Among 10 films with (110) faces, we look for one with an ionisation energy within 0.10 eV of 5.94 eV. Calculations with PBEsol in VASP are run for one candidate at a time.

We begin from earlier calculations, which give the following band gap for the candidates.

```
candidate      crystal structure              film  band gap (eV)
HfSiO4(110)             I4_1/amd            11.6 Å          4.563
RbKIBr(110)               P4/mmm            13.8 Å          4.049
Sc3Al2N5(110)             I4/mmm             8.7 Å          0.816
AlGaO3(110)                 C2/m            11.6 Å          1.968
MgCdSe2(110)               I-42d             4.2 Å          2.437
ZrCoBi(110)         half-Heusler             8.7 Å          0.226
Sn(110)                  diamond  11.5 Å, H-capped          0.330
Rb2NiF6(110)               Fm-3m            11.9 Å          1.428
CdZnS2(110)                I-42d             6.0 Å          2.052
HfNiSi(110)         half-Heusler             4.0 Å          0.237
```

In films with (110) faces, as earlier results show, the ionisation energy is mostly higher where the band gap is larger. This points to which candidate to take.

For the first candidate, HfNiSi(110), the calculation gives 3.98 eV. This is too low, so the next candidate should have a larger band gap: MgCdSe2(110), with 2.437 eV. It gives 6.09 eV. A linear estimate based on the last two results points to a band gap of about 2.281 eV. We take CdZnS2(110), whose band gap of 2.052 eV is closest among those left, and get 5.95 eV. The search is therefore complete after three runs, and this crystal is the answer.